For ZrO2 (Pca2_1), the strain along [001] under uniaxial stress giving a minimum direct gap of 3.992 eV, to within 0.005 eV, was sought through a series of calculations with PBE in CP2K. The available settings were limited to -1.6, -0.8, 0, +0.8 and +1.6 %, and no runs were made at other values.

The first run, at 0 %, gave 3.973 eV. The result was too low, and by itself it could not show the direction to take. A run at +1.6 % followed and gave 3.905 eV. From the last two runs, a linear estimate placed the target at roughly −0.45 %. The nearest setting available was −0.8 %, which gave 3.994 eV. The result at −0.8 %, 3.994 eV, met the target of 3.992 eV, which ended the search after three runs.